**Biaxial strain in the (001) plane as a control parameter for the strain normal to the plane of NaCrN2 (I-42d)**

Calculations at the SevenNet-l3i5 level with SevenNet were used to find the biaxial strain in the (001) plane for which the strain normal to the plane of NaCrN2 (I-42d) equals 1.924 % to within 0.200 %. Runs can be performed only at the settings -1.6, -0.8, +0.8 and +1.6 %, and no intermediate values are accessible.

A value of 0.939 % resulted from the initial run at -0.8 %. The value obtained so far was too low. Since a crystal that is stretched in a plane usually gets thinner across it, the search moved to -1.6 %, which gave 1.931 %. The target of 1.924 % is thus met within the tolerance, and the search was concluded after two runs.